### The density of Fe2Ni3Pt3 (P4mm) as a function of biaxial strain in the (001) plane

Using MACE-MPA-0 in MACE, I searched for the biaxial strain in the (001) plane that brings the density of Fe2Ni3Pt3 (P4mm) to 13.885 g/cm³, within 0.020 g/cm³. The available settings are -1.5, -0.75, 0, +0.75 and +1.5 %. No runs are possible between or beyond these values.

I began with a run at +0.75 % and got 13.618 g/cm³. The value so far is too low. Since stretching a crystal usually lowers its density, I moved to -0.75 %, which gave 13.788 g/cm³.

A straight line through the last two runs reaches the target at about -1.61 %. The nearest setting available is -1.5 %, and it gave 13.877 g/cm³. Since this lies within the tolerance, no further runs were needed. The search took three runs in total.